### Which of the crystals of space group Pm has the wanted maximum zone-centre phonon frequency without LO shift?

Consider 10 crystals of space group Pm. Using PET-MAD-S 1.6+D3(BJ) in UPET 0.3.1, we calculate the maximum zone-centre phonon frequency without LO shift candidate by candidate until one reaches 181.92 cm⁻¹ within 7.00 cm⁻¹.

We start from what earlier calculations have already established, namely the mean nearest-neighbour distance of each candidate, given in the table that follows.

```
candidate	mean nearest-neighbour distance (Å)
In4Te2SeS	2.70
BiSb3Te6	3.01
TaSbO5	1.92
Bi2Sb2Te5S	2.94
PtSnSe2S2	2.47
NbAlAs2Br2	2.50
ZrPtSe2S2	2.48
Sn4SeS7	2.58
BiSb3Te4Se2	2.96
ScSb3Te4Se2	2.81
```

Earlier results for crystals of space group Pm show that mean nearest-neighbour distance and maximum zone-centre phonon frequency without LO shift mostly move in opposite directions, so that a larger mean nearest-neighbour distance tends to go with a smaller value of maximum zone-centre phonon frequency without LO shift. We use this to guide the choice among the candidates.

For In4Te2SeS, our first candidate, the result is 258.95 cm⁻¹. This is too high, so we turn to a crystal with a larger mean nearest-neighbour distance: ScSb3Te4Se2, whose mean nearest-neighbour distance is 2.81 Å. It gives 229.52 cm⁻¹. A straight line through the last two results puts the target at a mean nearest-neighbour distance of about 2.99 Å. Of the candidates left, BiSb3Te6 comes nearest with 3.01 Å, and it gives 174.35 cm⁻¹. Joining the last two results by a straight line, we expect the target near a mean nearest-neighbour distance of 2.98 Å. The closest remaining candidate is BiSb3Te4Se2, at 2.96 Å, which yields 179.89 cm⁻¹. This crystal is therefore the one we were looking for.